This search uses r2SCAN in the unnamed code to calculate the band gap of 10 crystals of space group Pm that contain nitrogen, one at a time, until one comes to 3.0 eV within 0.2 eV. The geometries come from an earlier relaxation with PBE. The table below gives the known mean atomic mass of each candidate.

```
candidate    mean atomic mass (u)
TaNb3N4                      64.5
ScGa2InN4                    44.4
ZrHf6TiC2N6                  82.4
Si2GeN4                      26.4
SiGe5N8                      35.9
ZrSi4GeN8                    27.7
Si5GeN8                      23.2
Hf3GeSn2N8                   68.4
ZrSi5N8                      24.6
Hf4GeSnN8                    72.7
```

In earlier results for crystals of space group Pm that contain nitrogen, a smaller band gap mostly came with a higher mean atomic mass, so the mean atomic mass serves as a guide.

For the first candidate, Hf3GeSn2N8, the calculated band gap is 1.4 eV. Too low, so the next pick has a lower mean atomic mass. That is ScGa2InN4, at 44.4 u, and it comes out at 1.8 eV. Below target. Next is Si2GeN4, chosen for its lower mean atomic mass (26.4 u), and it gives 4.0 eV. Joining the last two results with a straight line suggests a mean atomic mass near 34.6 u. Among those left, SiGe5N8 is nearest with 35.9 u. It comes out at 2.7 eV. A linear estimate from the last two results points to a mean atomic mass of about 33.7 u. The closest remaining candidate is ZrSi4GeN8 (27.7 u), which gives 3.1 eV. That is a match, which ends the search after five runs.